### Share of In replaced by Al needed for a given volume per atom in GaIn3Sb2As2 (Pmm2)

The volume per atom of GaIn3Sb2As2 (Pmm2) is to be brought to 28.5 Å³, within 0.2 Å³, by varying the share of In replaced by Al. Each run is a PET-MAD-S 1.6 calculation in UPET 0.3.1. The accessible settings are limited to 0, 33.3, 66.7 and 100 %.

The first run, at 0 %, gives 30.1 Å³. The value from the first run, taken at an end of the range, is too high. This leaves the settings on one side only, and 66.7 % comes next, giving 27.3 Å³.

A linear estimate from the last two runs gives about 38 %. The next run uses the nearest setting, 33.3 %, and gives 28.6 Å³. This lies within the tolerance of the target, so no further run is needed. Total: three runs.